For NbN (NiAs type), the biaxial strain in the (10-10) plane required for a maximum zone-centre phonon frequency without LO shift of 705.5 cm⁻¹ within 2.0 cm⁻¹ is located by successive PET-OMAD-S runs in UPET 0.3.1. Calculations are available only at the following settings: -3, -2, -1 and 0 %.

At 0 %, the initial calculation yields 656.0 cm⁻¹. With the first result, obtained at the end of the range, lying below the target, the remaining candidates all lie on one side. -2 % follows and yields 686.3 cm⁻¹. The linear estimate is -3.3 %. The nearest setting, -3 %, is calculated next and gives 704.2 cm⁻¹. This meets the target of 705.5 cm⁻¹ within tolerance, and the search stops.

The complete run sequence, in order of execution, is given below.

```json
[
  {"strain (%)": 0, "max. phonon at Γ, no LO shift (cm⁻¹)": 656.0},
  {"strain (%)": -2, "max. phonon at Γ, no LO shift (cm⁻¹)": 686.3},
  {"strain (%)": -3, "max. phonon at Γ, no LO shift (cm⁻¹)": 704.2}
]
```